The task is to find which of 13 crystals of space group C2/m has a shear modulus of 136.33 GPa, within 6.00 GPa. For this, the shear modulus of one candidate after another is calculated with PET-MAD-S 1.6, using UPET. For each candidate, the mean nearest-neighbour distance has been calculated before. The values are as follows.

| candidate | mean nearest-neighbour distance (Å) |
|---|---|
| Ca4NbBiS8 | 2.57 |
| La5SbN4 | 2.56 |
| Sc3AlIn2N6 | 2.18 |
| La5AsN4 | 2.59 |
| WMoN2 | 2.17 |
| Au3PdSn2 | 2.73 |
| AlWS4 | 2.31 |
| Hf2Ti3NbN6 | 2.17 |
| MgZn2C3N6 | 1.46 |
| ZrTi4N5 | 2.11 |
| La5PN4 | 2.60 |
| CuAu2Pt3 | 2.70 |
| Ta3Al2C5 | 2.15 |

Among crystals of space group C2/m, a larger mean nearest-neighbour distance has mostly been found together with a lower shear modulus in earlier results. The search is guided by this rule. A value of 16.85 GPa is obtained for Au3PdSn2, the first candidate. The result lies below the target. For this reason ZrTi4N5 is taken next, as its mean nearest-neighbour distance is smaller (2.11 Å). A value of 146.87 GPa is obtained. This result is too high, so a crystal with a larger mean nearest-neighbour distance is chosen next: Hf2Ti3NbN6, whose mean nearest-neighbour distance is 2.17 Å. It gives 135.25 GPa. Since the result is close enough to the target, 136.33 GPa, this crystal is taken as the answer.